Among 16 crystals that contain strontium, which one reaches a net spin moment per atom of 0.41 μB within 0.01 μB? LDA calculations in SIESTA test one candidate at a time. The geometries used here had been relaxed with PBE. The table gives the density of states near the Fermi level of the candidates, known from earlier calculations.

| candidate | DOS within 0.2 eV of the Fermi level (states/eV per atom) |
|---|---|
| BaSrRu2O6 (P4/mmm) | 0.67 |
| Sr2RuSnO6 (I4/m) | 0.47 |
| SrVS3 (P6_3/mmc) | 0.73 |
| SrRu2PbO6 (I-42m) | 0.67 |
| SrCaVO4 (I4mm) | 0.33 |
| SrRu2PbO6 (P4mm) | 0.78 |
| SrRuS3 (cubic perovskite) | 1.11 |
| Sr2RuO4 (I4/mmm) | 0.50 |
| Sr2HfRuO6 (C2/m) | 0.31 |
| SrRuO3 (I4/mcm) | 0.68 |
| BaSrV2O6 (P-6m2) | 0.48 |
| Sr2RuSnO6 (C2/m) | 0.49 |
| Sr2CoWS6 (Fm-3m) | 0.67 |
| Sr2TiRuO6 (P4/mmm) | 0.39 |
| SrRuO3 (cubic perovskite) | 0.80 |
| Sr2RuSnO6 (Fm-3m) | 0.45 |

Earlier results for crystals that contain strontium show that those with a higher density of states near the Fermi level mostly have a larger net spin moment per atom. This guides the choice among the candidates.

For the first candidate, Sr2RuSnO6 (Fm-3m), the net spin moment per atom comes out as 0.20 μB. Too low, so the search moves to a higher density of states near the Fermi level. The choice is SrRuO3 (cubic perovskite), with 0.80 states/eV per atom, which gives 0.23 μB. The value is too low. With a higher density of states near the Fermi level of 1.11 states/eV per atom, SrRuS3 is next and gives 0.41 μB. Its result meets the target of 0.41 μB within the tolerance, and the search among the crystals ends.